**A target mean nearest-neighbour distance among crystals that contain hafnium**

This section searches 12 crystals that contain hafnium for a mean nearest-neighbour distance of 2.6803 Å, with a tolerance of 0.0090 Å. The calculations use PBE+D3(BJ) in GPAW and proceed candidate by candidate. The following table gives the known mean atomic mass of each candidate.

\begin{tabular}{lrr}
\hline
candidate & structure & mean atomic mass (u) \\
\hline
Hf5Se4S6 & P3m1 & 93.38 \\
ZrHfSeS3 & Cm & 74.14 \\
ZrHfSe4 & P-3m1 & 97.60 \\
HfTi3S8 & P-3m1 & 48.21 \\
HfMoS4 & Cm & 67.11 \\
ZrHfTe2Se2 & Cm & 113.81 \\
HfSn3SeS7 & Pm & 69.83 \\
Hf4TeSe6S & Pm & 112.29 \\
ZrHf2Se3S3 & Cm & 86.81 \\
HfPtSe2S2 & P3m1 & 99.27 \\
HfSn2Se5S & Cm & 93.65 \\
HfSe2 & Pa-3 & 112.14 \\
\hline
\end{tabular}

For crystals that contain hafnium, previous results link the two properties. A higher mean atomic mass usually comes with a larger mean nearest-neighbour distance. This guides the choice. A first calculation for ZrHfTe2Se2 gives a mean nearest-neighbour distance of 2.7340 Å. Since the value is too high, the next candidate should have a lower mean atomic mass. For ZrHfSe4 (97.60 u), the result is 2.6760 Å. The result falls within the tolerance around the target. This crystal is therefore the one looked for, found after two runs.